We determine, with PBEsol in VASP 6.6.1, the pressure at which ZrHfO4 (Pmmn) attains a lattice parameter c of 10.2005 Å to within 0.0050 Å. The accessible settings are restricted to 0, 1.5, 3 and 4.5 GPa.

At 0 GPa, the result is 10.3080 Å.

The value is too high. Since pressure usually shortens the lattice parameters, the next setting is 1.5 GPa, which gives 10.2705 Å.

A straight line through the last two runs reaches the target at about 4.3 GPa. The nearest available setting, 4.5 GPa, gives 10.2012 Å.

This is within tolerance of the target, and no further runs are needed.